## Finding the right pressure for a chosen mean nearest-neighbour distance in Zn2TeSe (P3m1)

Calculations with PW91, run in SIESTA 5.4.2, are used here to find the pressure that brings the mean nearest-neighbour distance of Zn2TeSe (P3m1) to 2.4670 Å within 0.0040 Å. The calculations can only be run at a fixed set of settings: 0, 2, 4, 6 and 8 GPa.

To begin with, a calculation at 0 GPa yields 2.5272 Å. The result so far is too high, and physics points the way: pressure usually brings the atoms closer together. Moving accordingly to 4 GPa gives 2.4754 Å. Heading the right way but not yet there, the next calculation goes on to 6 GPa. It returns 2.4564 Å. No available setting hits the target. Between the neighbouring settings 4 GPa and 6 GPa, the results bracket 2.4670 Å without either being close enough. Of the pair, 4 GPa comes nearest, at 2.4754 Å. Drawing a straight line between the two results suggests the target would be met at about 4.9 GPa.